## Finding a target Young's modulus among crystals that contain magnesium

This section describes a search among 9 crystals that contain magnesium for a Young's modulus of 50 GPa, allowing 4 GPa. Candidates are calculated one at a time with SevenNet-l3i5 in SevenNet.

For each candidate, the formation energy is already known from earlier calculations, and we list it below.

| candidate | structure | formation energy (eV/atom) |
|---|---|---|
| Mg2GeSnO6 | R3 | −2.058 |
| MgZn2CdO4 | P1 | −1.612 |
| MgAl4SnO8 | F-43m | −2.559 |
| MgSc2O4 | R3m | −3.203 |
| MgZn8SnO10 | P-4 | −1.477 |
| MgZn2CdSe4 | Amm2 | −0.773 |
| Mg2TeSe | P4/nmm | −0.987 |
| Mg3ZnF8 | Cmmm | −3.269 |
| Mg6Si2B | P-62m | 0.066 |

The search is guided by a trend seen in earlier results for crystals that contain magnesium, namely that those with a higher formation energy mostly have a lower Young's modulus. The search opens with MgZn8SnO10, which gives 73 GPa. We are above the target, so a crystal with a higher formation energy comes next. For Mg2TeSe, with −0.987 eV/atom, the value is 62 GPa. Drawing a straight line through the last two results, we expect the target near a formation energy of −0.452 eV/atom. The closest remaining candidate is MgZn2CdSe4 (−0.773 eV/atom), which yields 32 GPa. Here the search stops with no hit. The rule behind the search, applied to the results gathered so far, calls for a formation energy between −0.987 eV/atom and −0.773 eV/atom. No candidate left untried lies between these bounds. The best result obtained is still that of Mg2TeSe, which gave 62 GPa.